For BaZrO3 (cubic perovskite), I look for the share of Zr replaced by Hf at which the band gap comes to 3.31 eV, within 0.02 eV, using PBEsol in the unnamed plane-wave code. The available runs cover 0, 25, 50 and 75 %, with nothing in between.

The first run, at 75 %, gives 3.46 eV.

The first run was made at an extreme of the available settings, and the value obtained was too high. Only the settings on one side therefore remain, and 25 % is taken next. It gives 3.26 eV.

Since the runs at 25 % and 75 % bracket the target, I run 50 % in between and get 3.35 eV.

Although 3.31 eV falls between the results for the neighbouring settings 25 % and 50 %, neither of them comes within the tolerance, so the search ends without a match. Of the two, 50 % comes closest with 3.35 eV, and interpolating linearly between them puts the target near 39 %.